Which of the crystals that contain cadmium has the wanted effective hole mass

Which of 10 crystals that contain cadmium has an effective hole mass of 1.50 mₑ, within 0.05 mₑ? To find out, I calculated the effective hole mass for one candidate at a time. I used PBEsol in VASP 6.6.1. The table below lists the band gap of each candidate. These values come from earlier calculations.

```
candidate	structure	band gap (eV)
Be2Cd2TeSe3	P3m1	1.108
Sr3CdF8	Pm-3m	4.827
Cd6Te4SeS	Cm	0.510
ZnCd3TeS3	R3m	0.724
MgZnCd2O4	Pm	0.489
MgCd4Se4S	Imm2	0.831
RbCdH2I3O	Cc	2.595
Na2CdSe2	Ibam	1.264
Mg4CdS5	I-4m2	2.597
CaZnCd2O4	Amm2	0.521
```

We use a trend to guide the search. For crystals that contain cadmium, earlier results link a larger band gap to a larger effective hole mass in most cases.

The search begins with Be2Cd2TeSe3. Its effective hole mass is 0.31 mₑ. This result is too low. So the next candidate should have a larger band gap. I chose Mg4CdS5, with a band gap of 2.597 eV. It gives 0.73 mₑ. Since the value is too low, the search moves to a larger band gap. The next candidate is Sr3CdF8, with 4.827 eV. It gives 3.47 mₑ. After three runs, no matching crystal was found. The search rule and the earlier results set the expected band gap between 2.597 eV and 4.827 eV. However, no untried candidate has a band gap in this interval. The nearest result belongs to Mg4CdS5, with a value of 0.73 mₑ.